## Tuning the volume per atom of TiAlIrRu (P4mm) by strain along [110] under uniaxial stress

We search for the strain along [110] under uniaxial stress that brings the volume per atom of TiAlIrRu (P4mm) to 14.147 Å³ ± 0.010 Å³, using PET-OMat-S in UPET 0.3.1. The accessible settings are limited to -1, 0, +1 and +2 %.

The first run, at +2 %, gives 14.368 Å³. The current value is too high. It is known that stretching a crystal usually gives it more volume. Accordingly, +1 % comes next and yields 14.293 Å³. A linear estimate from the last two points gives about -0.9 %. The closest setting available, -1 %, gives 14.152 Å³. With the result this close to 14.147 Å³, within the tolerance, no further runs are needed. The search took three runs.